Which of 9 crystals of space group Cm has a minimum direct gap of 0.6 eV, within 0.1 eV? To answer this, we calculate the minimum direct gap with WC in SIESTA, one candidate at a time. Before these calculations, the structures had been relaxed with another method, r2SCAN.

Each candidate's mean atomic mass is known in advance. The values are as follows.

```
candidate,mean atomic mass (u)
HfIn4Si2GeO14,45
Ge2TeS,76
Mg2Cd6Se5S3,76
HfGa4Si2GeO14,37
Ga3AlN4,37
Al2Ga3InP6,47
HfAl4Si2GeO14,29
Al3GaIn2As3P3,58
TaNb3N4,64
```

For crystals of space group Cm, a higher mean atomic mass has mostly gone together with a smaller minimum direct gap in earlier results. We use this to decide which candidate to try.

First we calculate HfGa4Si2GeO14 and obtain 2.8 eV. This is above the target. A higher mean atomic mass should help. Ge2TeS has a mean atomic mass of 76 u, and its result is 0.6 eV. This matches the target within the tolerance, so this crystal is the one we were looking for.